# A target band gap among crystals of space group P6_3/m

Which of these 10 crystals of space group P6_3/m has a band gap of 4.00 eV, within 0.20 eV? We find out by calculating one candidate after another with PBE+D3(BJ) in VASP. Known volumes per atom of the candidates, from earlier calculations:

```
candidate	volume per atom (Å³)
Ge3N4	12.8
Si3As2O9	13.5
Si3N4	10.4
Ge3Sb4	32.6
Sr3GaN3	19.0
Si3Sb2O9	13.6
LaCl3	26.0
La2Si3O9	14.5
LaBr3	30.6
Si3Bi2O9	13.9
```

The choice is guided by earlier results for crystals of space group P6_3/m, in which a larger volume per atom mostly meant a smaller band gap. We start with LaBr3, which gives 3.15 eV. Since that is too low, we pick a crystal with a smaller volume per atom, namely LaCl3 at 26.0 Å³. It gives 3.90 eV. That settles it. This crystal is the one looked for.